At which pressure does the lattice parameter a of NiPtSiGe (Pm) reach 5.393 Å, within 0.008 Å? We answer this with calculations using optB88-vdW in VASP. Runs are available at 0, 5, 10 and 15 GPa and at no other settings.

A first calculation at 0 GPa yields 5.504 Å. It helps to recall that pressure usually shortens the lattice parameters. With the value too high, this points us toward 5 GPa, which gives 5.456 Å.

From a linear estimate through the last two runs we get about 11.6 GPa, so we run at the nearest available setting, 10 GPa. It gives 5.410 Å. We moved in the right direction, just not far enough. At 15 GPa we get 5.368 Å. None of the available settings gives a result within the tolerance. The target of 5.393 Å falls between the results for 10 GPa and 15 GPa, which are neighbours. The closest is 10 GPa, with 5.410 Å. Linear interpolation between the two results suggests the target would be met at about 12.0 GPa.